**Screening of crystals that contain niobium by volume per atom**

This section describes a search among 11 crystals that contain niobium for a volume per atom of 34.00 Å³, with a tolerance of 0.90 Å³. Calculations are performed with PBE in VASP 6.6.1, one candidate at a time. Known values of the mean atomic mass for the candidates are collected in the table below.

```
candidate   structure  mean atomic mass (u)
Nb2SiO3          P4mm                    44
Nb2SiO2        P4/mbm                    49
LiNbP2          P-6m2                    40
ZrNb2N3         P-3m1                    53
ErNb2          P6/mmm                   118
NbSi        rock salt                    60
HoNbSe3        P4/mmm                    99
Ta10NbAl4W         P1                   137
Li3NbBe2P4      P-4m2                    26
NbTe7           P-3m1                   123
NbSnSb3          R-3m                   115
```

The choice of candidates is guided by earlier results for crystals that contain niobium, in which a higher mean atomic mass mostly goes with a larger volume per atom. The calculation of NbSi is carried out first and gives 17.03 Å³. The last result falls short of the target. A candidate with a higher mean atomic mass is therefore calculated: NbTe7 (123 u), which yields 37.65 Å³. From the last two results, a linear estimate points to a mean atomic mass of roughly 112 u. Among those left, NbSnSb3 is closest with 115 u. It returns 34.50 Å³. This crystal is therefore accepted as the one looked for, and the search is concluded.